To find the biaxial strain in the plane normal to [111] that gives KZnF3 (cubic perovskite) an energy above the undeformed crystal of 1.1 meV/atom within 0.3 meV/atom, I ran PBEsol calculations in the unnamed plane-wave code. The setup allows runs at -2.5, -2, -1.5, -1 and −0.5 % and at no other settings.

The first run, at −2 %, gives 4.4 meV/atom.

The value so far is too high. Since the energy rises as the crystal is deformed further, the next run was −1 %, which gave 1.2 meV/atom. The result is within the tolerance. The search is finished after two runs.